This search aimed to find, among 10 crystals of three elements, one whose maximum zone-centre phonon frequency without LO shift came within 30.0 cm⁻¹ of 700.0 cm⁻¹. Each candidate was calculated in turn with PET-MAD-S 1.6 using UPET. Before the search, the mean nearest-neighbour distance of every candidate was available from earlier work, and these values were tabulated as follows.

| candidate | mean nearest-neighbour distance (Å) |
|---|---|
| BaTiO3 (cubic perovskite) | 2.162 |
| ThGeSe (I4/mmm) | 2.993 |
| SnSiO4 (I-4) | 1.676 |
| GePb5C4 (R3m) | 2.349 |
| NbWC (R3m) | 2.142 |
| NbAgRu2 (Heusler) | 2.695 |
| HfSi2C3 (P3m1) | 1.924 |
| V6CN2 (P312) | 1.987 |
| NbPtRu2 (Heusler) | 2.693 |
| Zn2CuAu (Heusler) | 2.638 |

Earlier results for crystals of three elements showed that those with a larger mean nearest-neighbour distance mostly had a lower maximum zone-centre phonon frequency without LO shift, and this guided the choice of candidates.

For the first candidate, ThGeSe, the calculation gave a maximum zone-centre phonon frequency without LO shift of 196.3 cm⁻¹.

This was too low, so a crystal with a smaller mean nearest-neighbour distance was tried next: BaTiO3, with a mean nearest-neighbour distance of 2.162 Å. It gave 458.6 cm⁻¹.

The result was too low. A candidate with a smaller mean nearest-neighbour distance was therefore chosen, HfSi2C3 at 1.924 Å, and it gave 896.6 cm⁻¹.

Based on a linear estimate from the last two results, the target corresponded to a mean nearest-neighbour distance of about 2.031 Å. Next came V6CN2, the nearest remaining candidate (1.987 Å), which gave 690.9 cm⁻¹.

This was the crystal that had been sought, and the search ended there.